Which of the crystals that contain potassium has the wanted maximum zone-centre phonon frequency without LO shift?

We search 14 crystals that contain potassium for a maximum zone-centre phonon frequency without LO shift of 120.85 cm⁻¹, within 20.00 cm⁻¹, calculating one candidate at a time with PET-OMat-S+D3(BJ) in UPET. We already know the volume per atom of each candidate from previous calculations. The values are as follows.

```
candidate	structure	volume per atom (Å³)
K2GaAgF6	Fm-3m	15.90
K2CuCl4	P4/mmm	28.37
K2VAgTe4	Fddd	32.43
KBaI3	Pnma	47.52
K2MgMnF6	C2/m	14.07
KBr	rock salt	35.44
K5Sr2As3	I4/mmm	34.79
K2TlAgF6	Fm-3m	18.52
K2Ag2TeSe	P4mm	27.12
K4PbSeC	R3m	36.78
RbKLa2Se4	C2/m	32.39
KCdP	P4/nmm	24.94
K2InAgF6	Fm-3m	17.80
KNaNiF4	I4mm	14.12
```

Among crystals that contain potassium, a larger volume per atom mostly goes with a lower maximum zone-centre phonon frequency without LO shift, according to earlier results. This guides our next pick.

We start with K5Sr2As3, whose maximum zone-centre phonon frequency without LO shift comes out at 156.39 cm⁻¹. Too high. A larger volume per atom should help, so we try K4PbSeC (36.78 Å³) and get 619.33 cm⁻¹. Against the rule of thumb, K4PbSeC leaves us further from the target, which shows the limits of the volume per atom as a guide. Since the value lies above the target, we move to a larger volume per atom and take KBaI3, at 47.52 Å³. It yields 124.57 cm⁻¹. So this is the crystal we want. The search takes three runs in total.